The aim is to find the biaxial strain in the (001) plane at which the mean nearest-neighbour distance of TiO2 (P4_2/mnm) reaches 1.9448 Å, within 0.0010 Å. This is determined with Buckingham calculations in LAMMPS. Runs are available at -0.5, 0, +0.5 and +1 % and at no intermediate or further settings.

Starting at 0 %, the calculated value is 1.9271 Å.

Because stretching a crystal usually moves its atoms apart, a value that is too low indicates which side to search. The next setting was +1 %, and the result was 1.9450 Å.

This meets the target within the tolerance. The search stops here, with two runs made in total.